Volume per atom of GdCuSb2 (P4/nmm) as a function of biaxial strain in the (100) plane

The question here is at which biaxial strain in the (100) plane the volume per atom of GdCuSb2 (P4/nmm) comes within 0.01 Å³ of 23.13 Å³. I answered it with CHGNet 0.3.0 calculations in the chgnet package. Only the settings -1.5, -1, -0.5 and 0 % are open to calculation here.

I started at 0 %, which gives 23.32 Å³. So far the value is too high. Since stretching a crystal usually gives it more volume, I moved to -0.5 %, which gives 23.23 Å³.

A straight line through the last two runs reaches the target at about -1.06 %. The nearest setting available is -1 %, which gives 23.13 Å³. I accepted this value, since it lies within the tolerance, and made no further runs.